# Finding the biaxial strain in the (001) plane that gives Ti3PtSi4 (Pm) a chosen mean nearest-neighbour distance

The goal here is to find the biaxial strain in the (001) plane at which Ti3PtSi4 (Pm) has a mean nearest-neighbour distance of 2.497 Å, within 0.005 Å. We answer this with PBEsol, using VASP 6.6.1. The set of allowed settings is limited to -1.5, 0, +1.5 and +3 %.

The search begins with a run at 0 %, which gives 2.463 Å.

To correct a value that is too low, we use the fact that stretching a crystal usually moves its atoms apart. This leads to +3 %, and the run gives 2.509 Å.

Between 0 % and +3 %, the value passes the target. So the next run is at +1.5 %, and it yields 2.486 Å.

Neither +1.5 % nor +3 % gives a result within the tolerance, although 2.497 Å lies between their results and no setting exists between them. Of the two, +1.5 % is closer, with 2.486 Å. If we draw a straight line between the two results, it meets the target at about +2.2 %.